### A search among crystals that contain potassium for a chosen density

This search looks among 13 crystals that contain potassium for a density of 11.8 g/cm³ within 0.3 g/cm³. Candidates are taken one by one, and each is calculated with PBE in the unnamed plane-wave code. The mean atomic mass of each candidate is already known and is listed below.

| candidate | structure | mean atomic mass (u) |
|---|---|---|
| KSi2Sb3 | P6/mmm | 76.8 |
| KIr | Fd-3m | 115.7 |
| KF | NiAs type | 29.0 |
| KHfAs | P4/mmm | 97.5 |
| K2PtO2 | P-3m1 | 61.1 |
| KCd2 | rutile | 88.0 |
| KCd2P2 | P6/mmm | 65.2 |
| KC | CsCl type | 25.6 |
| KRe3 | P4/mmm | 149.4 |
| KScSe2 | Pmmn | 60.5 |
| KZr2 | cubic Laves | 73.8 |
| KEu3 | Cu3Au type | 123.7 |
| KF | R-3m | 29.0 |

For crystals that contain potassium, earlier results suggest that the density is mostly higher where the mean atomic mass is higher. We use this as a guide. KF (NiAs type) is the first candidate. Its result is 2.4 g/cm³. The value is too low. KEu3, whose mean atomic mass is higher at 123.7 u, comes next and gives 4.2 g/cm³. Since the result is below the target, the next candidate should have a higher mean atomic mass. We choose KRe3 (149.4 u), which gives 11.8 g/cm³. The result is within the tolerance, so this is the crystal we were looking for.